Which biaxial strain in the (0001) plane brings the volume per atom of AlGaO3 (R-3) to 9.07 Å³ within 0.02 Å³? PET-MAD-S 1.6+D3(BJ) runs in UPET decide it. The settings are limited to -1.6, -0.8, 0, +0.8 and +1.6 %.

Run 1, at +0.8 %, gives 9.11 Å³. Stretching a crystal usually gives it more volume. With the value too high, this points to -0.8 %, which gives 8.91 Å³. Since the target falls between -0.8 % and +0.8 %, 0 % is tried. It gives 9.01 Å³. No match. The target of 9.07 Å³ sits between the results for the adjacent settings 0 % and +0.8 %, both outside tolerance. +0.8 % is closest with 9.11 Å³. A straight line between the two results meets the target at roughly +0.48 %.